## Ba2CaTi3O9 (Amm2): biaxial strain in the (001) plane required for a given effective electron mass

Task: find the biaxial strain in the (001) plane that brings the effective electron mass of Ba2CaTi3O9 (Amm2) to 0.819 mₑ (tolerance 0.007 mₑ). Method: PBEsol, program: CP2K. The crystal structures had been relaxed with PBE beforehand. Only the following settings are available for calculation: -1.5, -0.75, 0, +0.75 and +1.5 %.

Starting at -1.5 % gives 0.739 mₑ. The first run, made at the end of the available range, gave too low a value. This leaves the settings on one side only. Of these, -0.75 % is next, and it yields 0.754 mₑ. The value moved toward the target but did not reach it. Going further, to +0.75 %, gives 0.802 mₑ. The linear estimate from the last two runs is about +1.28 %. The next run is at the nearest setting, +1.5 %, and gives 0.837 mₑ. The search ends without a match. The neighbouring settings +0.75 % and +1.5 % give results on either side of 0.819 mₑ, and both lie outside the tolerance. The nearer of the two is +0.75 % (0.802 mₑ). Linear interpolation places the target at about +1.11 %.